Target for RuSi (P2_13): volume per atom of 13.15 Å³, tolerance 0.02 Å³. The setting varied is biaxial strain in the (111) plane. Calculations use r2SCAN in the unnamed code. We can compute at -0.75, 0, +0.75 and +1.5 %, and at no setting in between.

The first calculation, at 0 %, returns 13.02 Å³.
As stretching a crystal usually gives it more volume, a value that is too low calls for a step toward +1.5 %. That run gives 13.30 Å³.
Drawing a line through the last two results gives about +0.70 %. At +0.75 % the result is 13.16 Å³.
That meets the target of 13.15 Å³ within tolerance. Search closed after three runs.